Search for the thickness of a film with (110) faces that gives TiRhAs (half-Heusler) the wanted surface energy

Here the question is at what thickness of a film with (110) faces the surface energy of TiRhAs (half-Heusler) comes to 1.224 J/m² within 0.008 J/m², and it is answered by SevenNet-0 calculations run in SevenNet. Runs are restricted to 4.1, 6.2, 8.2 and 10.3 Å.

At 10.3 Å, the initial value is 1.067 J/m². Here the opening run sat at a limit of the range and came out too low. The search therefore turns to the remaining side, where 6.2 Å gives 1.133 J/m².

A further step in the same direction, to 4.1 Å, gives 1.226 J/m². That is close enough to 1.224 J/m², and the search concludes after three runs.